### Finding a crystal with a chosen Debye temperature among crystals of space group Fmm2

Calculations with PET-OMAD-S in UPET 0.3.1 are made for one candidate after another, to find which of 12 crystals of space group Fmm2 has a Debye temperature of 113.36 K within 10.00 K.

The volume per atom of every candidate is known from previous calculations and is tabulated as follows.

| candidate | volume per atom (Å³) |
|---|---|
| Cs2TeBr3Cl3 | 33.87 |
| Cs2Cu2Br3Cl3 | 27.63 |
| Al2In2SbAs3 | 26.87 |
| Si3Ge | 21.76 |
| ZrHf3Ga2 | 19.27 |
| Li3PSe2S2 | 20.70 |
| Zn4Cd2Hg2P4Br3Cl | 25.39 |
| W2MoSi4Ge2 | 13.86 |
| CuAg11Sn4 | 17.77 |
| Al8Sb7As | 28.26 |
| Cs2Ag2Br3Cl3 | 29.14 |
| Cs2Au2Br3Cl3 | 30.94 |

Previous calculations on crystals of space group Fmm2 show a tendency for the Debye temperature to be lower when the volume per atom is larger, and this informs the selection.

The first candidate is CuAg11Sn4, whose Debye temperature comes out as 208.69 K. This is too high, so a crystal with a larger volume per atom is taken next: Li3PSe2S2, whose volume per atom is 20.70 Å³. It gives 226.04 K. Against the rule of thumb, Li3PSe2S2 lies further from the target. Other factors besides the volume per atom evidently play a part, and the search goes on. Since the result is too high, Zn4Cd2Hg2P4Br3Cl is chosen next for its larger volume per atom of 25.39 Å³. The result is 191.39 K. As the value is above the target, Cs2Ag2Br3Cl3 is tried next, having a larger volume per atom (29.14 Å³). It yields 154.63 K. Drawing a straight line through the two latest results gives a volume per atom of about 33.35 Å³. Cs2TeBr3Cl3, with 33.87 Å³, is closest among those left and yields 120.92 K. This crystal fulfils the requirement. No further candidates are examined.